At which shear strain between [1-100] and [11-20] does the band gap of Si4SnC5 (P3m1) reach 0.675 eV, within 0.010 eV? Answered by PBE calculations in GPAW. Only 0, +1.12, +2.25 and +3.38 % are available as settings.

Run 1, at 0 %, gives 0.860 eV.

Too high at the first run, which used the outermost setting. The next run therefore uses +1.12 % and gives 0.771 eV.

A straight line through the last two runs reaches the target near +2.3 %. The nearest available setting is +2.25 %, which gives 0.678 eV.

This lies within tolerance. No further runs are needed.